The task is to find, among 12 crystals that contain yttrium, one whose volume per atom equals 12.1 Å³ within 0.4 Å³. Calculations with PBE in CP2K are done one candidate at a time.

For every candidate, the mean atomic mass is already known. The table lists it.

| candidate | structure | mean atomic mass (u) |
|---|---|---|
| Y2Zr2O7 | Fd-3m | 42.9 |
| LaYPt4Ge4 | P4mm | 129.9 |
| YZrTaV | Pmm2 | 103.0 |
| YV2BiO8 | I-4 | 44.0 |
| Y3Si6N11 | P4bm | 29.5 |
| Y2SO2 | P-3m1 | 48.4 |
| YScAlBiO6 | R3 | 46.6 |
| YN | zinc blende | 51.5 |
| Y3GaO6 | R3 | 43.2 |
| YAlGa4N6 | Cm | 39.9 |
| Ba3Y2S6 | I4/mmm | 71.1 |
| LaYGa2O6 | I-42m | 46.3 |

We draw on earlier results for crystals that contain yttrium. In these, a higher mean atomic mass usually comes with a larger volume per atom. The search is guided accordingly.

First, Y2Zr2O7 is calculated. Its volume per atom is 13.3 Å³. Too high. We move to a lower mean atomic mass and select YAlGa4N6, with 39.9 u. There the value is 12.6 Å³. This is too high. The next candidate should have a lower mean atomic mass. We take Y3Si6N11, with a mean atomic mass of 29.5 u. It gives 12.1 Å³. This crystal meets the requirement, and the search ends.